Calculations with PBE in GPAW are used to find the pressure at which the mean nearest-neighbour distance of Cs2CaSnBr6 (P4/mmm) comes to 3.0993 Å, to within 0.0040 Å. Calculations are available only at 0, 0.5, 1 and 2 GPa.

Initially, a run is made at 0 GPa. It returns 3.1469 Å. So far the result is too high. It is known that pressure usually brings the atoms closer together. The search therefore moves to 0.5 GPa, and the result there is 3.1218 Å.

A straight line through the last two runs reaches the target at about 0.95 GPa. The nearest available setting lies at 1 GPa, where the result is 3.0994 Å. With this result inside the tolerance, the search is complete after three runs.